### Setting the density of states near the Fermi level of SnO (P4/nmm) through the share of Sn replaced by Sb

Search over share of Sn replaced by Sb for SnO (P4/nmm), target density of states near the Fermi level 0.205 states/eV per atom within 0.008 states/eV per atom, using LDA in SIESTA 5.4.2. Before these runs, each structure was relaxed with r2SCAN+D3(BJ). The settings are limited to 0, 6.25, 12.5 and 25 %.

Run 1, at 12.5 %, gives 0.112 states/eV per atom. The result is too low. To find the direction, a run at 6.25 % follows: 0.062 states/eV per atom. A straight line through the last two runs reaches the target near 24.1 %. The nearest available setting is 25 %, which gives 0.203 states/eV per atom. This is within tolerance, and the search ends after three runs.